There are 10 films that contain yttrium to choose from. We want an ionisation energy of 5.3 eV, with a tolerance of 0.1 eV. GPAW 26.7.0 computes one candidate at a time with PBE. The crystal structures were relaxed beforehand with PBEsol.

The band gap of every candidate is known from earlier calculations. It is shown below.

| candidate | crystal structure | film | band gap (eV) |
|---|---|---|---|
| YScInN3(001) | – | 10 Å, Y at the surface | 0.523 |
| Y2Al4Ga3N9(010) | – | 14 Å, Y at the surface | 1.088 |
| BaLaYHfO6(001) | – | 9 Å, Y at the surface | 3.244 |
| YAl2InN4(010) | – | 12 Å, Y at the surface | 0.917 |
| YNbO4(110) | C2/c | 9.5 Å | 3.431 |
| Y2ScGaN4(11-20) | – | 8 Å, Ga at the surface | 1.363 |
| Y2ScAlN4(11-20) | – | 8 Å, Al at the surface | 1.462 |
| Y2Si3N4O3(100) | P-42_1m | 7.6 Å | 1.411 |
| Y2HfSiO7(010) | Cm | 9.2 Å | 3.915 |
| Na2YBiS4(11-20) | – | 8 Å, Y at the surface | 2.693 |

We limit the rule to films that contain yttrium. For these, earlier results show that a larger band gap mostly means a higher ionisation energy. The next candidate is chosen accordingly. Y2ScGaN4(11-20) is calculated first. Its ionisation energy is 3.4 eV. This is too low. So a crystal with a larger band gap comes next. That is YNbO4(110), with a band gap of 3.431 eV. It gives 5.3 eV. This matches the target of 5.3 eV. The crystal sought is found after two runs.